At what pressure does the mean nearest-neighbour distance of Zr2TiO6 (Immm) come to 2.112 Å, within a tolerance of 0.001 Å? This is settled by calculations at the PET-OMat-S+D3(BJ) level in UPET 0.3.1. Calculations are, however, available only at 0, 2.5, 5, 7.5 and 10 GPa, so the answer must be drawn from these settings alone.

The first run, at 0 GPa, gives 2.125 Å. 2.5 GPa is the setting taken next. The reasoning is straightforward: the value is at present too high, and pressure usually brings the atoms closer together. At 2.5 GPa the calculation gives 2.118 Å. Taking the last two results to lie on a straight line gives an estimate of about 4.6 GPa, and the run is made at the nearest available setting, 5 GPa. It gives 2.112 Å. As this is within the tolerance of the target, the search is complete, having required three runs in all.

All the runs discussed in this section are collected below, in order of execution.

| pressure (GPa) | mean nearest-neighbour distance (Å) |
|---|---|
| 0 | 2.125 |
| 2.5 | 2.118 |
| 5 | 2.112 |